Which of 10 crystals that contain cobalt has a minimum direct gap of 1.743 eV, within 0.030 eV? The minimum direct gap is calculated with LDA in Quantum ESPRESSO 7.5, one candidate at a time. The mean nearest-neighbour distance of every candidate is already known from earlier calculations. The table lists these values.

```json
[
  {"candidate": "ScNbCo2Sb2 (R3m)", "mean nearest-neighbour distance (Å)": 2.50},
  {"candidate": "ZrCoSb (half-Heusler)", "mean nearest-neighbour distance (Å)": 2.59},
  {"candidate": "NbCoSn (half-Heusler)", "mean nearest-neighbour distance (Å)": 2.53},
  {"candidate": "HfCoBi (half-Heusler)", "mean nearest-neighbour distance (Å)": 2.62},
  {"candidate": "TaCoSn (half-Heusler)", "mean nearest-neighbour distance (Å)": 2.53},
  {"candidate": "MnCo2O4 (spinel)", "mean nearest-neighbour distance (Å)": 1.90},
  {"candidate": "ZrCoBi (half-Heusler)", "mean nearest-neighbour distance (Å)": 2.64},
  {"candidate": "VCoSn (half-Heusler)", "mean nearest-neighbour distance (Å)": 2.46},
  {"candidate": "NbCoSi (half-Heusler)", "mean nearest-neighbour distance (Å)": 2.40},
  {"candidate": "TiCoSb (half-Heusler)", "mean nearest-neighbour distance (Å)": 2.50}
]
```

The choice of candidate rests on a trend from earlier results for crystals that contain cobalt. Those with a larger mean nearest-neighbour distance mostly show a larger minimum direct gap.

The first candidate is HfCoBi, with a minimum direct gap of 1.608 eV. Too low, so we move to a larger mean nearest-neighbour distance. For ZrCoBi, with 2.64 Å, the result is 1.756 eV. That meets the tolerance. The search ends here after two runs.